### PtSi (Pnma): setting the distance to the site's neighbours by share of Si replaced by Pb

This section looks for the share of Si replaced by Pb that brings the distance to the site's neighbours of PtSi (Pnma) to 2.8083 Å within 0.0030 Å. Each run is an HSE06 calculation in the unnamed plane-wave code. Calculations are limited to this set: 0, 6.25, 12.5 and 25 %.

The first run, at 25 %, gives 2.8843 Å. The first run, at the outermost setting, gave a value that is too high. With that, the search can only move in one direction. Next comes 12.5 %, with a result of 2.8079 Å. That falls within the tolerance, so the search is finished.